# Target minimum direct gap for InBiSe3 (single layer): search over the strain along the line at right angles to a shortest lattice vector under uniaxial stress

This page records a search for the strain along the line at right angles to a shortest lattice vector under uniaxial stress that gives InBiSe3 (single layer) a minimum direct gap of 0.724 eV, within 0.009 eV. All runs were made with PBE in VASP 6.6.1. Only the settings 0, +1.2, +2.4 and +3.6 % can be used for the runs.

A starting run at 0 % yields 0.673 eV.
Too low a value was returned by the first run, made at an extreme setting. This left settings on a single side, of which +2.4 % was taken next. It gave 0.788 eV.
From a straight line through the last two results, the target is expected near +1.1 %. The run is made at +1.2 % and gives 0.725 eV.
Since the tolerance is satisfied, the search stops at this point, after three runs.